The search covers 9 films that contain magnesium. The target is an ionisation energy of 6.814 eV with a tolerance of 0.080 eV, and each candidate is calculated singly with HSE03 in VASP 6.6.1. All calculations start from structures that had been relaxed with PBEsol. Earlier calculations give the band gap of each candidate. The values are listed below.

| candidate | crystal structure | film | band gap (eV) |
|---|---|---|---|
| Mg4CdS5(100) | I-4m2 | 4.0 Å | 3.715 |
| MgZn3O4(11-20) | P3m1 | 8.1 Å | 3.071 |
| Mg2BrCl3(11-20) | P-6m2 | 10.8 Å | 4.000 |
| MgHg2SeS2(100) | I-4m2 | 8.4 Å | 1.720 |
| MgO(001) | rock salt | 8.4 Å | 4.688 |
| YbMg2Sb2(0001) | P-3m1 | 14.8 Å | 1.530 |
| Mg3Bi2(11-20) | P-3m1 | 4.7 Å | 1.261 |
| MgTi2SnO6(0001) | – | 9 Å, Sn at the surface | 3.770 |
| MgGeN2(100) | Pna2_1 | 13.8 Å | 2.374 |

In films that contain magnesium, the ionisation energy has mostly increased with the band gap in earlier results. The search relies on this tendency when choosing candidates.

The first candidate is Mg2BrCl3(11-20). Its ionisation energy comes out as 7.330 eV. Since the result is too high, a candidate with a smaller band gap is chosen. Mg4CdS5(100) has a band gap of 3.715 eV and gives 6.772 eV. It meets the target of 6.814 eV within the tolerance. The search ends after two runs.